The target is an elastic constant C12 of 83 GPa, within 2 GPa, among 11 crystals that contain magnesium. The elastic constant C12 is obtained for one candidate at a time from r2SCAN calculations in VASP 6.6.1.

Earlier calculations provide the formation energy for each candidate, as given in the following table.

```
candidate           formation energy (eV/atom)
Mg3Sb (Cu3Au type)                      −0.185
MgCdO2 (P3m1)                           −2.001
MgSnN2 (R3m)                            −0.401
Mg2AlCuTe4 (I-42m)                      −0.720
Mg2TeS (I-42d)                          −1.327
Mg4SiGe (P4/mmm)                        −0.277
Mg4AsCl5 (P-62m)                        −1.678
Mg3Hg2S5 (I-4m2)                        −1.064
Mg2ScCuS4 (I-42m)                       −1.484
LaMg (CsCl type)                        −0.133
MgTe (zinc blende)                      −1.058
```

Earlier results for crystals that contain magnesium show that those with a higher formation energy mostly have a lower elastic constant C12. This guides the choice of candidates.

Starting with LaMg, the calculation gives an elastic constant C12 of 29 GPa. Since the value is too low, a candidate with a lower formation energy follows, namely Mg4AsCl5 with −1.678 eV/atom. The calculation gives 41 GPa. With the value too low, MgCdO2 is chosen next for its lower formation energy of −2.001 eV/atom. Its result is 84 GPa. This identifies the crystal sought, after three runs.